The strain along [100] under uniaxial stress at which SnPbSeS (Amm2) reaches a target band gap

To find where the band gap of SnPbSeS (Amm2) equals 0.801 eV within 0.007 eV, we vary the strain along [100] under uniaxial stress and calculate each setting with r2SCAN+rVV10 in VASP. We compute this quantity only at -3, -2, -1 and 0 %.

A first calculation at -1 % gives 0.772 eV. A second run at 0 % gives 0.804 eV. It is needed because the first value is too low and one run does not show which way to move. The result meets the tolerance, and no further runs are needed. An interpolation between the calculated points reaches 0.801 eV exactly at about -0.09 %.